Locating a wanted formation energy among crystals that contain germanium

Among 10 crystals that contain germanium, which one has a formation energy of −0.45 eV/atom to within 0.03 eV/atom? I find out by calculating candidates one by one with PBEsol, in GPAW. Earlier calculations give the following values of volume per atom for the candidates.

| candidate | structure | volume per atom (Å³) |
|---|---|---|
| Ni2Pd2SiGe3 | Pm | 14.210 |
| Pt4GeSn | P-6m2 | 16.032 |
| TiVGe2 | P4/mmm | 16.029 |
| Ge3Sb2Te3Se3 | C2/m | 26.258 |
| VGe2Sb | R3m | 19.161 |
| Pd3Ge2 | P-6m2 | 16.162 |
| Ge5Pb2C | P3m1 | 23.844 |
| GeSnTeSe | Amm2 | 26.213 |
| PdPtGe | I-4m2 | 16.298 |
| Si2Ge3Sn2C | Amm2 | 21.307 |

Earlier results for crystals that contain germanium show that those with a larger volume per atom mostly have a higher formation energy, and I use this to guide the choice.

1. For Ge5Pb2C, the first candidate, the result is 0.64 eV/atom.
2. To bring the value down I take Ni2Pd2SiGe3, whose volume per atom of 14.210 Å³ is smaller. It yields −0.47 eV/atom.

With this result the crystal matches the target, and I stop.